This section searches 9 sheets that contain tungsten for one with an ionisation energy of 9.0 eV, within 0.1 eV, calculating one candidate at a time with rVV10 in the unnamed code.

From earlier calculations, the band gap of every candidate is already known, as listed below.

```
candidate          form  band gap (eV)
WSe2           3 layers            1.1
WMoSe4     single layer            1.4
WMoTe2S2       2 layers            0.8
Ag2WSe4    single layer            1.1
ZnWO4          2 layers            3.2
HfW2O8         3 layers            3.7
WMoTe4     single layer            1.0
W2MoS6     single layer            1.7
WMoTe3S        2 layers            1.0
```

Guiding the choice is a trend seen in earlier results for sheets that contain tungsten: a larger band gap mostly goes with a higher ionisation energy.

The first candidate is W2MoS6, with an ionisation energy of 5.9 eV. Since the result is too low, the next candidate has a larger band gap. HfW2O8, with 3.7 eV, gives 9.0 eV. Since the result falls within the tolerance of the target, this crystal is the answer and the search ends.